Candidates: 12 crystals that contain molybdenum. Wanted: a minimum direct gap of 2.56 eV, tolerance 0.06 eV. The minimum direct gap is computed candidate by candidate with LDA in Quantum ESPRESSO. The input structures had been relaxed with PBEsol first.

The table lists the mean atomic mass of all candidates, known beforehand.

```json
[
  {"candidate": "NaLiTiMoO6 (R3)", "mean atomic mass (u)": 27},
  {"candidate": "CsLiMoO4 (Cm)", "mean atomic mass (u)": 43},
  {"candidate": "WMoO6 (Amm2)", "mean atomic mass (u)": 47},
  {"candidate": "Li12CrMoN8 (P-4m2)", "mean atomic mass (u)": 16},
  {"candidate": "Sr2CaMoO6 (I4/m)", "mean atomic mass (u)": 41},
  {"candidate": "W2MoO9 (Cmmm)", "mean atomic mass (u)": 51},
  {"candidate": "MoTe2O9 (Cmmm)", "mean atomic mass (u)": 41},
  {"candidate": "Sr2MgMoO6 (I4/m)", "mean atomic mass (u)": 39},
  {"candidate": "NaLiMoSnO6 (R3)", "mean atomic mass (u)": 34},
  {"candidate": "W3MoO12 (P4/mmm)", "mean atomic mass (u)": 52},
  {"candidate": "Mg2CrMoO8 (Amm2)", "mean atomic mass (u)": 27},
  {"candidate": "NaLiHfMoO6 (R3)", "mean atomic mass (u)": 40}
]
```

Among crystals that contain molybdenum, a higher mean atomic mass mostly goes with a smaller minimum direct gap. This is known from earlier results. The search uses it to pick candidates.

First: Sr2MgMoO6. Result: 2.24 eV. That is too low. Next comes a crystal with a lower mean atomic mass: NaLiMoSnO6, at 34 u. It gives 2.54 eV. This crystal fits. The search is complete after two runs.